### Choosing from crystals that contain fluorine on the basis of transverse speed of sound

This entry seeks a crystal with a transverse speed of sound of 2.38 km/s, within 0.04 km/s, among 10 crystals that contain fluorine. Each candidate is calculated in turn with PET-OMat-S, using UPET 0.3.1.

The known mean atomic masses of the candidates are as follows.

| candidate | structure | mean atomic mass (u) |
|---|---|---|
| RbKCu2F6 | Fm-3m | 36.56 |
| CdCoF4 | Cmmm | 41.22 |
| Tl2SiF6 | Fm-3m | 61.20 |
| CsSnF3 | cubic perovskite | 61.72 |
| Cs2ZrNi3F12 | R-3m | 42.28 |
| Ag2F | CdI2 type | 78.25 |
| Cs4MnNi3F12 | R-3m | 49.53 |
| ZnCdF4 | I4_1/a | 42.30 |
| Rb2KAlF6 | Fm-3m | 35.10 |
| Cs2NaCoF6 | Fm-3m | 46.17 |

Among crystals that contain fluorine, a higher mean atomic mass has mostly gone with a lower transverse speed of sound in earlier results, and the choice is guided by this.

The first candidate is Ag2F, with a transverse speed of sound of 1.50 km/s. With the result below the target, Tl2SiF6 follows, having a mean atomic mass of 61.20 u, which is lower. Its result is 0.95 km/s. Against expectation, the result for Tl2SiF6 is further off, and the mean atomic mass alone cannot be relied upon. With the result below the target, Rb2KAlF6 follows, having a mean atomic mass of 35.10 u, which is lower. Its result is 2.36 km/s. With the target of 2.38 km/s met within the tolerance, the search ends here, after three runs, with this crystal.